# A search among crystals that contain phosphorus for a given maximum zone-centre phonon frequency without LO shift

The question here is which of 14 crystals that contain phosphorus has a maximum zone-centre phonon frequency without LO shift of 329.52 cm⁻¹, within 10.00 cm⁻¹, where the maximum zone-centre phonon frequency without LO shift is calculated with r2SCAN in the unnamed plane-wave code one candidate at a time.

For each candidate, the bulk modulus is known from earlier work, and the table below summarises it.

```json
[
  {"candidate": "FePI (Pmn2_1)", "bulk modulus (GPa)": 88},
  {"candidate": "Ga2AsP (Pmn2_1)", "bulk modulus (GPa)": 80},
  {"candidate": "In3AsP2 (Imm2)", "bulk modulus (GPa)": 65},
  {"candidate": "HfTiPC (P4/mmm)", "bulk modulus (GPa)": 176},
  {"candidate": "Ga3As2P (I-4m2)", "bulk modulus (GPa)": 77},
  {"candidate": "Al3PN2 (P3m1)", "bulk modulus (GPa)": 138},
  {"candidate": "InBP2 (P-4m2)", "bulk modulus (GPa)": 101},
  {"candidate": "K4CdAsP (R3m)", "bulk modulus (GPa)": 17},
  {"candidate": "Sr2SnBiP2 (P4mm)", "bulk modulus (GPa)": 45},
  {"candidate": "Al6Sb3As2P (P3m1)", "bulk modulus (GPa)": 65},
  {"candidate": "InP (zinc blende)", "bulk modulus (GPa)": 68},
  {"candidate": "TaWMoP3 (P3m1)", "bulk modulus (GPa)": 229},
  {"candidate": "MoP (NiAs type)", "bulk modulus (GPa)": 226},
  {"candidate": "Al2PN (P3m1)", "bulk modulus (GPa)": 122}
]
```

The choice is guided by a pattern seen in earlier results for crystals that contain phosphorus: a higher bulk modulus mostly comes with a higher maximum zone-centre phonon frequency without LO shift.

A first calculation for InBP2 gives a maximum zone-centre phonon frequency without LO shift of 644.90 cm⁻¹. The target lies below this value. The next crystal should have a lower bulk modulus, and K4CdAsP, at 17 GPa, is chosen. Its result is 335.06 cm⁻¹. This crystal meets the tolerance, and the search closes after two runs.